Which of 10 films with (001) faces that contain oxygen has an electron affinity of 5.84 eV, within 0.10 eV? The electron affinity is calculated for one candidate at a time with LAK in VASP. All structures are those obtained by prior relaxation with PBE.

From earlier calculations, the candidates have the following band gaps.

<table>
<tr><th>candidate</th><th>crystal structure</th><th>film</th><th>band gap (eV)</th></tr>
<tr><td>SiO2(001)</td><td>P4_12_12</td><td>8.9 Å</td><td>3.99</td></tr>
<tr><td>LiAlO2(001)</td><td>P4_12_12</td><td>7.9 Å</td><td>4.31</td></tr>
<tr><td>SnO2(001)</td><td>I4_1/amd</td><td>10.4 Å</td><td>0.26</td></tr>
<tr><td>NaBiO2(001)</td><td>C2/c</td><td>9.6 Å</td><td>2.35</td></tr>
<tr><td>LuScO3(001)</td><td>C2/m</td><td>5.9 Å</td><td>4.04</td></tr>
<tr><td>CdSnO3(001)</td><td>Pnma</td><td>8.3 Å</td><td>1.13</td></tr>
<tr><td>Ag2CO3(001)</td><td>P2_1/m</td><td>15.0 Å</td><td>1.17</td></tr>
<tr><td>GeO2(001)</td><td>P4_12_12</td><td>9.1 Å</td><td>2.60</td></tr>
<tr><td>AlPO4(001)</td><td>P2_1</td><td>13.5 Å</td><td>4.97</td></tr>
<tr><td>LuNbO4(001)</td><td>P2_1</td><td>10.7 Å</td><td>2.85</td></tr>
</table>

Earlier results for films with (001) faces that contain oxygen show that those with a larger band gap mostly have a smaller electron affinity, which guides the choice of candidates.

The first candidate, Ag2CO3(001), gives an electron affinity of 5.25 eV.

Since the value is too low, SnO2(001) follows, with its smaller band gap of 0.26 eV. The result is 6.38 eV.

A straight line through the last two results puts the target at a band gap of about 0.69 eV. Of those left, CdSnO3(001) comes nearest (1.13 eV) and gives 5.79 eV.

It is thus the crystal sought, found after three runs.